## ZrHfVN3 (Imm2) and its volume per atom: a scan of biaxial strain in the (001) plane

At which biaxial strain in the (001) plane does the volume per atom of ZrHfVN3 (Imm2) come to 10.826 Å³, within 0.020 Å³? Calculations with SevenNet-l3i5, run in SevenNet, are used to find out. Results can only be obtained for -2, -1, 0, +1 and +2 %.

A first run at 0 % yields 11.044 Å³.

At this stage the result is too high. It is known that stretching a crystal usually gives it more volume, so the search moved to -1 %, which gave 10.930 Å³.

On a linear estimate from the two latest runs, the target lies near -1.9 %. The nearest setting is -2 %, giving 10.818 Å³.

The result is within the tolerance, and no further runs are needed.